To find the thickness of a film with (110) faces for which the minimum direct gap of MgSe (zinc blende) is 3.417 eV (within 0.020 eV), I ran a series of r2SCAN calculations in VASP. Only 4.2, 8.4, 12.6 and 16.8 Å can be used as settings.

At 4.2 Å, the first calculation yields 3.775 eV. First run: an extreme setting, and the value is too high. There is nothing further out in that direction, so the search moves the other way. 8.4 Å gives 3.484 eV. The last step went in the right direction but not far enough, so I continued to 12.6 Å. It gives 3.414 eV. This falls within the tolerance, which ends the search after three runs.